Finding the strain along [11-20] under uniaxial stress that gives In2Au3 (P-3m1) a chosen uniaxial stress

In this search, the setting that changes is the strain along [11-20] under uniaxial stress, and the goal is a uniaxial stress of 0.63 GPa for In2Au3 (P-3m1), within 0.05 GPa. All runs use PET-OMat-S in UPET. The calculations can only be carried out at a fixed set of settings, namely -1, -0.5, +0.5 and +1 %.

Starting at −0.5 %, the calculation returns 0.39 GPa.

The value is below the target, but from one run we cannot yet tell which way the setting should change. A second run at −1 % gives 0.60 GPa.

With this, the target of 0.63 GPa is met within the tolerance, and no further runs are needed.